This brief searches 13 films with (11-20) faces that contain antimony for an electron affinity of 4.03 eV within 0.04 eV. Candidates are calculated one by one with PBE in Quantum ESPRESSO 7.5.

For each candidate, the band gap from earlier calculations is as follows.

| candidate | crystal structure | film | band gap (eV) |
|---|---|---|---|
| GaIn2SbP2(11-20) | P3m1 | 8.5 Å | 0.908 |
| InAuSb2(11-20) | R3m | 6.8 Å | 0.208 |
| InSb(11-20) | wurtzite | 9.4 Å | 0.930 |
| Ga5SbAs4(11-20) | R3m | 6.2 Å | 0.319 |
| Ga3SbAs2(11-20) | P3m1 | 6.3 Å | 0.299 |
| AlSb(11-20) | wurtzite | 8.8 Å | 1.270 |
| In2B2SbP3(11-20) | – | 7 Å, Sb at the surface | 0.364 |
| GaIn4Sb3As2(11-20) | R3m | 6.8 Å | 0.415 |
| Al3GaSb4(11-20) | R3m | 8.8 Å | 0.757 |
| Al2GaIn2Sb5(11-20) | R3m | 4.5 Å | 1.165 |
| GaAgSbCl(11-20) | R3m | 6.5 Å | 1.165 |
| GaInSbP(11-20) | R3m | 4.3 Å | 1.538 |
| Li3LaSbP(11-20) | P3m1 | 8.9 Å | 0.845 |

For films with (11-20) faces that contain antimony, earlier data link a larger band gap to a smaller electron affinity in most cases, and this steers the selection. The first candidate is GaIn2SbP2(11-20), with an electron affinity of 3.95 eV. As the value is below the target, Li3LaSbP(11-20) is chosen next for its smaller band gap of 0.845 eV. It yields 2.98 eV. The rule of thumb fails for Li3LaSbP(11-20), whose result lies further from the target. The band gap is not the only factor. The search goes on. As the value is below the target, Ga3SbAs2(11-20) is chosen next for its smaller band gap of 0.299 eV. It yields 4.58 eV. The straight line through the two latest results meets the target at a band gap near 0.487 eV. The next candidate, GaIn4Sb3As2(11-20) (0.415 eV), returns 4.33 eV. That is too high. The next candidate has a larger band gap: Al3GaSb4(11-20) (0.757 eV), which gives 4.03 eV. Al3GaSb4(11-20) meets the target with 4.03 eV, after five runs.